Which of 10 crystals of space group P-6m2 that contain oxygen has an effective electron mass of 0.48 mₑ, within 0.02 mₑ? Each candidate is calculated in turn. The calculations use PBE in CP2K 2026.2.

Each candidate already has a calculated minimum direct gap. The values are as follows.

| candidate | minimum direct gap (eV) |
|---|---|
| ScAlIn2O6 | 2.226 |
| SnSiO4 | 2.677 |
| Sc2GaInO6 | 2.354 |
| Sc2ZnSnO6 | 0.350 |
| La2ScAlO6 | 3.277 |
| SrCaO2 | 3.165 |
| LaScIn2O6 | 1.303 |
| SiCO4 | 5.622 |
| Lu2ScAlO6 | 2.834 |
| Lu2GaInO6 | 2.146 |

Earlier results cover crystals of space group P-6m2 that contain oxygen. In them, a larger effective electron mass usually accompanies a larger minimum direct gap. That trend guides which candidate comes next. ScAlIn2O6 is calculated first. Its effective electron mass is 0.27 mₑ. This lies below the target. The search moves to a larger minimum direct gap. The candidate is La2ScAlO6 (3.277 eV), and it gives 1.02 mₑ. Drawn straight through the last two results, the line meets the target near 2.520 eV in minimum direct gap. SnSiO4 comes nearest of the rest, at 2.677 eV. The value is 0.52 mₑ. Too high. The next pick is Sc2GaInO6, whose minimum direct gap is smaller, at 2.354 eV. The result is 0.38 mₑ. No crystal was found. By the guiding rule, the minimum direct gap should lie between 2.354 eV and 2.677 eV. None of the remaining candidates has a minimum direct gap in that window. The nearest value was 0.52 mₑ, for SnSiO4. The target was 0.48 mₑ.